At which pressure does the change in volume per atom of Si (I-43m) reach -1.2 %, within 0.1 %? Calculations with PBE in GPAW 26.7.0 answer this. For this question the available settings are 0.5, 1, 1.5 and 2 GPa, and the answer must be drawn from among them.

The first run, at 2 GPa, gives -2.4 %. The first run used a setting at one end of the available range, and its value came out too low. Only the settings on one side of it therefore remain, and the next is 1 GPa, which gives -1.2 %. This lies within the tolerance of the target, so the search ends after two runs.